This entry records the search for a crystal, among 11 crystals that contain iron, with a density of 3.0 g/cm³, within 0.2 g/cm³. The density is calculated with LDA in GPAW 26.7.0, one candidate at a time.

The table below gives the known mean atomic mass for every candidate.

```
candidate       structure  mean atomic mass (u)
FeS2                 Pa-3                  40.0
FeCo            CsCl type                  57.4
HfInFeCo            F-43m                 102.0
Fe2CoNi            P4/mmm                  57.3
AlFe3          Cu3Au type                  48.6
FeAs2                Pnnm                  68.6
FeRuTe4              P2/m                 111.2
Ti2MnAl2FePd2       P-4m2                  59.2
AlFe            CsCl type                  41.4
Mg2FeH6             Fm-3m                  12.3
Cs2NaFeF6           Fm-3m                  45.9
```

Previous results for crystals that contain iron suggest that the density is mostly higher when the mean atomic mass is higher, and the candidates are chosen accordingly.

1. Calculated first, Cs2NaFeF6 gives a density of 5.0 g/cm³.
2. With the value too high, Mg2FeH6 is chosen next for its lower mean atomic mass of 12.3 u. The calculation returns 3.0 g/cm³.

This lies within the tolerance around the target of 3.0 g/cm³, so this crystal is the one sought. The search required two runs.